Using SevenNet-l3i5 in SevenNet 0.13.0, I searched 10 crystals of four elements for a longitudinal speed of sound of 5.247 km/s, within 0.080 km/s, one calculation at a time. Earlier calculations already give the volume per atom of each candidate, and I have collected them in the table below.

| candidate | structure | volume per atom (Å³) |
|---|---|---|
| ZrTiSn2O6 | R3m | 14.2 |
| AlGa3In2P6 | P3m1 | 22.6 |
| TiNbAl2Ru4 | R-3m | 14.6 |
| YTiTa2O8 | C2 | 11.9 |
| NiPt3Si2Ge2 | Pm | 15.3 |
| Mg3Zn3W2N8 | Pm | 13.0 |
| ScAlInN3 | C2/m | 11.2 |
| MgZn3Cd2O6 | R3 | 13.8 |
| Ga2InAs2N | P3m1 | 21.1 |
| K8NbGaO8 | C2/m | 20.6 |

Among crystals of four elements, earlier results suggest that a larger volume per atom mostly goes with a lower longitudinal speed of sound. That gave me a way to choose. First up is Ga2InAs2N, with a longitudinal speed of sound of 3.794 km/s. The value is too low, so the next candidate has a smaller volume per atom: NiPt3Si2Ge2, at 15.3 Å³, giving 4.138 km/s. Since the value is too low, I chose ScAlInN3, with a volume per atom of 11.2 Å³, which is smaller. The result is 7.144 km/s. Drawing a straight line through the last two results, I expect the target near a volume per atom of 13.8 Å³. The closest candidate left is MgZn3Cd2O6, at 13.8 Å³, which gives 5.271 km/s. That value is what I was looking for, so the search ends with this crystal.